### Finding the pressure that gives AlInCu2O4 (P2/m) a wanted lattice parameter a

The aim is to find the pressure at which AlInCu2O4 (P2/m) has a lattice parameter a of 5.469 Å, to within 0.003 Å. Runs are made with MACE-MPA-0 in MACE. Only the following settings can be run: 0, 1.5, 3 and 4.5 GPa.

We start at 0 GPa and obtain 5.491 Å. Current value: too high. Because pressure usually shortens the lattice parameters, the search moves toward 3 GPa. Result: 5.452 Å. A linear estimate through the two latest runs points to about 1.7 GPa. Taking the nearest setting, 1.5 GPa, we obtain 5.471 Å. With this, the target 5.469 Å is met within the tolerance. The search is complete.